This search looks for a crystal among 13 crystals that contain cadmium whose transverse speed of sound comes to 2.562 km/s, to within 0.040 km/s. Each is calculated in turn with PET-MAD-S 1.6 in UPET. For each candidate, volume per atom is already known from earlier calculations:

| candidate | volume per atom (Å³) |
|---|---|
| Cd5Se4S (Immm) | 22.37 |
| Al4Cd2Se7S (R3m) | 22.41 |
| ZrCd3 (Cu3Au type) | 21.06 |
| Zn3Cd2SeS4 (I-4m2) | 22.32 |
| YCdPd (half-Heusler) | 24.38 |
| ZnCdHgTe3 (P3m1) | 33.01 |
| Cd4TeS3 (P3m1) | 27.54 |
| HfCdMoO6 (P312) | 12.73 |
| CdSb4 (P2_1/c) | 32.68 |
| Zn2Cd3HgS6 (P3m1) | 23.51 |
| MgCdHg2Se4 (Pmm2) | 28.64 |
| CdSiAs2 (P3m1) | 24.91 |
| CaCdPF (P4/nmm) | 18.52 |

The choice follows a trend seen before in crystals that contain cadmium. A larger volume per atom there mostly means a lower transverse speed of sound.

1. First candidate: ZnCdHgTe3. Transverse speed of sound: 1.596 km/s.
2. This lies below the target. A crystal with a smaller volume per atom is tried next: ZrCd3, at 21.06 Å³. The result is 1.592 km/s.
3. The result for ZrCd3 moved away from the target, against the rule of thumb. Volume per atom is not all that counts. Result too low. Next candidate HfCdMoO6, volume per atom 12.73 Å³, smaller than before. Result 2.560 km/s.

This crystal is the one the search was looking for.